Among 11 crystals of space group Cm that contain selenium, we look for a shear modulus of 40 GPa, to within 1 GPa, running PET-OMAD-S+D3(BJ) in UPET for one candidate after another. Listed below is the volume per atom for each candidate, taken from earlier calculations.

| candidate | volume per atom (Å³) |
|---|---|
| W3MoSe2S6 | 17.0 |
| Al3GaTeSe3 | 24.5 |
| Cd6SeS5 | 24.5 |
| WMo2Se4S2 | 17.9 |
| Mo5Te3Se7 | 20.0 |
| GeSnBi4Se8 | 25.8 |
| W4Te3Se5 | 20.4 |
| Al4Te2SeS | 25.3 |
| BiSb5Te6Se3 | 28.3 |
| Al3Se2S | 22.3 |
| W5Se4S6 | 17.5 |

Guiding the choice is a trend from earlier results for crystals of space group Cm that contain selenium: those with a larger volume per atom mostly have a lower shear modulus. The first candidate is W5Se4S6, and its shear modulus comes out as 50 GPa. With the value too high, Mo5Te3Se7 is tried next for its larger volume per atom of 20.0 Å³. Result: 40 GPa. The search ends here, after two runs: this crystal meets the target, 40 GPa.